The strain along [010] under uniaxial stress that gives ZrSeS (C2/m) a chosen minimum direct gap

The target is a minimum direct gap of 0.45 eV for ZrSeS (C2/m), with a tolerance of 0.01 eV. The setting varied is the strain along [010] under uniaxial stress. Each run uses PBE+rVV10L in VASP 6.6.1. The geometries used here come from an earlier relaxation with PBE+D3(BJ). The set of possible settings was limited to -0.75, 0, +0.75 and +1.5 %.

A first calculation at +1.5 % returns 0.55 eV.

Since the first setting lies at one end of the range, a result that is too high leaves only one side open. The search moves to 0 %. This run gives 0.49 eV.

A linear estimate from the last two points puts the target near -1.00 %. We run at -0.75 %, the closest setting available. The result is 0.45 eV.

The tolerance is met, and the search stops after three runs.